## Tuning the density of SrRu2O6 (P-31m) by biaxial strain in the (0001) plane

At which biaxial strain in the (0001) plane does the density of SrRu2O6 (P-31m) reach 5.28 g/cm³, within 0.01 g/cm³? Calculations with r2SCAN in the unnamed plane-wave code answer this. Runs are possible only at the following settings: -4.5, -3, -1.5 and 0 %.

First run at 0 %: 5.24 g/cm³. The current value is too low. It is known that stretching a crystal usually lowers its density. The next setting is therefore -3 %, giving 5.32 g/cm³.

By a straight line through the last two runs, the target lies near -1.5 %. At -1.5 %, the nearest available setting, the result is 5.28 g/cm³. This meets the target within the tolerance. The search ends after three runs.